To find at which biaxial strain in the (10-10) plane the volume per atom of NbMoSeS3 (P3m1) comes to 18.8 Å³, within 0.1 Å³, we ran calculations with rev-vdW-DF2 in VASP. Only the settings -2.4, -1.2, 0, +1.2 and +2.4 % can be used for the calculations.

We start at 0 %, which gives 19.1 Å³. So far the result is too high. It is known that stretching a crystal usually gives it more volume, and this points to −1.2 % as the next setting. That run gives 18.8 Å³. That is within the accepted range of the target, so the search finishes here.